## Finding a target band gap among crystals that contain lithium

Which of 14 crystals that contain lithium has a band gap of 3.75 eV, within 0.10 eV? The band gap is calculated for one candidate at a time, with LDA in GPAW. Before these calculations, the crystal structures had been relaxed with another method, HSE06.

The table lists the known mean atomic mass of each candidate:

```
candidate         structure  mean atomic mass (u)
LiInCd2Se4            I-42m                    83
Li8SiSnO8              Amm2                    18
LiNbO3                  R3c                    30
Li8SnPbO8              Amm2                    28
BaSrLi2Bi2            P-3m1                   109
Li9BiSb2               Immm                    43
Li8GeSnO8              Amm2                    21
Li8TiSnO8              Amm2                    19
Ba2SrCaLi4Bi4          C2/m                   106
Li2O           antifluorite                    10
Li2InBS4                I-4                    33
Li2SeC2SN2               P1                    22
Li8ZrSnO8              Amm2                    22
Li2SeC2SN2               Pm                    22
```

We can use a trend here. Earlier results for crystals that contain lithium show that the band gap is mostly smaller where the mean atomic mass is higher. This points to the next candidate.

The first candidate is Li2O. Its band gap comes out at 4.87 eV.

The value is above the target. Next is Li2InBS4, with a higher mean atomic mass of 33 u. It gives 2.85 eV.

This falls short. A lower mean atomic mass should help, so Li8SiSnO8 is tried. Its mean atomic mass is 18 u, its result 3.39 eV.

Summary of the search: three runs in total, and no crystal found. Judging by the results and the guiding rule, the wanted mean atomic mass lies between 10 u and 18 u. No untried candidate has a value in this interval. Nearest was Li8SiSnO8, with 3.39 eV.